The density of SiGe (zinc blende) is to be brought to 3.87 g/cm³, within 0.01 g/cm³, by choosing the biaxial strain in the (001) plane. The calculations use SevenNet 0.13.0 with SevenNet-0. Calculations can be done at -1.5, -0.75, 0, +0.75 and +1.5 % and at no other setting.

A first calculation at 0 % yields 3.82 g/cm³.

It is known that stretching a crystal usually lowers its density. With the current value too low, the search continues at -0.75 %, which yields 3.84 g/cm³.

A linear estimate from the last two runs puts the target at about -1.88 %. The nearest available setting, -1.5 %, gives 3.87 g/cm³.

The result lies close enough to 3.87 g/cm³, so the search stops after three runs.